The target is a volume per atom of 27.721 Å³ for Tl3Se3N (R3m), within 0.100 Å³. We calculate with PBE in VASP 6.6.1 to locate the share of Se replaced by S that gives it. Runs are available at 0, 33.3, 66.7 and 100 % and at no other setting.

The search begins at 100 %, which gives 25.871 Å³. With the first run at an end setting already too low, the search continues in the one direction left open. It tries 66.7 % and obtains 26.516 Å³.

The linear estimate from the last two runs points to about 4 %, so we run at 0 %, the closest available setting. It yields 27.790 Å³. With this the search reaches 27.721 Å³ within the tolerance and stops.